## Setting biaxial strain in the (001) plane to reach a given mean nearest-neighbour distance in SiGeSn2O8 (Pmmm)

Target: mean nearest-neighbour distance of SiGeSn2O8 (Pmmm) at 1.928 Å ± 0.002 Å. Variable: biaxial strain in the (001) plane. Method PET-OMAD-S, program UPET. Runs are available only at -1, 0, +1 and +2 %.

Run 1, at 0 %: 1.904 Å. The result is too low, and stretching a crystal usually moves its atoms apart. That points to +1 %, which was run next and gives 1.916 Å. Estimate by straight line: +2.0 %. Next run at +2 %: 1.927 Å. This is within the tolerance around the target of 1.928 Å, so the search ends here after three runs.